Target minimum direct gap: candidates among crystals of space group Pm-3m that contain chlorine

Which of 9 crystals of space group Pm-3m that contain chlorine has a minimum direct gap of 1.5 eV, within 0.1 eV? We calculate the minimum direct gap one candidate at a time with PBEsol in VASP 6.6.1. For each candidate, the volume per atom is known from earlier calculations and is shown below.

| candidate | volume per atom (Å³) |
|---|---|
| Na4BrCl3 | 22.94 |
| Ca3AsCl3 | 26.33 |
| Sr3NCl3 | 26.03 |
| Li4Br3Cl | 18.96 |
| Na3ClO | 18.01 |
| Mg3PCl3 | 19.94 |
| Sr3AsCl3 | 31.24 |
| Sr3PCl3 | 30.22 |
| Li3ClO | 11.34 |

Candidates are chosen using a trend seen in earlier results for crystals of space group Pm-3m that contain chlorine. Those with a larger volume per atom mostly show a smaller minimum direct gap.

The first result, for Mg3PCl3, is 2.3 eV. The result exceeds the target. We move to a larger volume per atom and take Na4BrCl3 (22.94 Å³), which yields 4.7 eV. Against the rule of thumb, Na4BrCl3 took the value further from the target. The volume per atom alone does not decide the outcome, and we go on. To bring the value down, the next candidate has a larger volume per atom. This is Sr3AsCl3 at 31.24 Å³, giving 1.5 eV. The result is close enough to 1.5 eV, and this crystal completes the search.